Search among films with (110) faces that contain germanium for a specified work function

Question: which of 12 films with (110) faces that contain germanium has a work function of 4.325 eV, within 0.030 eV? The work function is calculated for one candidate at a time with PBEsol in VASP 6.6.1.

For each candidate, the mean nearest-neighbour distance is already known from earlier calculations:

| candidate | crystal structure | film | mean nearest-neighbour distance (Å) |
|---|---|---|---|
| Mn2CoGe(110) | F-43m | 4.0 Å | 2.4550 |
| GeBiTe2(110) | P2/m | 12.3 Å | 2.8671 |
| CdCoNiGe(110) | P4mm | 6.0 Å | 2.4437 |
| MnCo2Ge(110) | Heusler | 8.0 Å | 2.3909 |
| MoSiGe(110) | I4mm | 4.6 Å | 2.5139 |
| LaPtGe(110) | I4_1md | 4.5 Å | 2.5531 |
| GeSnSb2(110) | I-42d | 11.5 Å | 2.8227 |
| TiNbGe4(110) | F222 | 8.6 Å | 2.5816 |
| ZnCoRuGe(110) | F-43m | 4.1 Å | 2.4815 |
| NiPdSiGe(110) | Pmm2 | 7.0 Å | 2.4118 |
| NiSiGe(110) | half-Heusler | 3.9 Å | 2.3207 |
| Sc3Ta3AlGa3Ge2(110) | – | 7 Å, Ge at the surface | 2.7087 |

As earlier results for films with (110) faces that contain germanium show, a larger mean nearest-neighbour distance usually means a smaller work function. Candidates are chosen with this in mind. The first candidate is GeSnSb2(110), and its work function comes out as 4.160 eV. Since the result falls short, Sc3Ta3AlGa3Ge2(110) is chosen for its smaller mean nearest-neighbour distance of 2.7087 Å. Result: 4.012 eV. Sc3Ta3AlGa3Ge2(110) goes against the rule of thumb, showing that mean nearest-neighbour distance does not fully determine the result. Further candidates follow. With the result too low, the search moves to TiNbGe4(110), whose mean nearest-neighbour distance is 2.5816 Å, a smaller value. It yields 4.135 eV. A straight line through the last two results puts the target at a mean nearest-neighbour distance of about 2.3853 Å. Of the remaining candidates, MnCo2Ge(110) comes nearest (2.3909 Å), and it gives 4.761 eV. Linear estimate from the last two results: a mean nearest-neighbour distance of about 2.5237 Å. The closest candidate left is MoSiGe(110), at 2.5139 Å, which yields 4.314 eV. That matches the target of 4.325 eV, and the search ends after five runs.